This search goes through 13 crystals that contain arsenic one at a time, calculating the estimated Vickers hardness with MACE-MPA-0+D3(BJ) in MACE, until one reaches 4.5 GPa within 0.1 GPa. Values of formation energy already calculated for the candidates:

| candidate | structure | formation energy (eV/atom) |
|---|---|---|
| In4SbAsP2 | P-42m | -0.12 |
| AlIn2AsP2 | P3m1 | -0.25 |
| AlGaIn8As10 | Cm | -0.21 |
| GaAlAs2 | P3m1 | -0.37 |
| Ga6SbAs5 | P3m1 | -0.26 |
| In6SbAs5 | P3m1 | -0.15 |
| GaAs | zinc blende | -0.32 |
| Al3In3Sb4As2 | Cm | -0.11 |
| Ga6As5N | P31m | -0.28 |
| Al6SbAs5 | P3m1 | -0.35 |
| Al3Ga3SbAs5 | Cm | -0.31 |
| AlGa5As6 | C222 | -0.34 |
| Ga2InSb2As | Cm | -0.11 |

Earlier results for crystals that contain arsenic show that those with a higher formation energy mostly have a lower estimated Vickers hardness, which guides the choice here.

First up is GaAlAs2, which gives 5.0 GPa.

That is too high, so a crystal with a higher formation energy is next: GaAs, whose formation energy is -0.32 eV/atom. It gives 5.5 GPa.

Against expectation, GaAs lands further from the target. Formation energy is evidently not the only factor, and the search continues. As the result is above the target, the next candidate should have a higher formation energy. AlGaIn8As10, at -0.21 eV/atom, comes out at 3.4 GPa.

The value falls short, so we pick Al3Ga3SbAs5, with a lower formation energy of -0.31 eV/atom. Result: 4.9 GPa.

By a linear estimate the target sits at a formation energy of about -0.28 eV/atom, so the next candidate is Ga6As5N, with -0.28 eV/atom, the nearest of those left. Result: 4.9 GPa.

Since that is too high, AlIn2AsP2 is run next for its higher formation energy (-0.25 eV/atom). It gives 4.5 GPa.

This crystal meets the target of 4.5 GPa, so no further candidates need checking.